**Finding the biaxial strain in the (001) plane that gives K6ZnCdH10 (I-42m) the right mean nearest-neighbour distance**

This search looks for the biaxial strain in the (001) plane that brings the mean nearest-neighbour distance of K6ZnCdH10 (I-42m) to 2.1743 Å, to within 0.0005 Å, using r2SCAN in VASP. Runs are available at -2, -1, 0, +1 and +2 % and at no other settings.

The first run, at 0 %, gives 2.1692 Å.

So far the result is too low. Physics offers a guide here: stretching a crystal usually moves its atoms apart. Following that hint, the next run uses +2 % and yields 2.1741 Å.

The result sits close enough to the target to count as a hit, and the search finishes after two runs.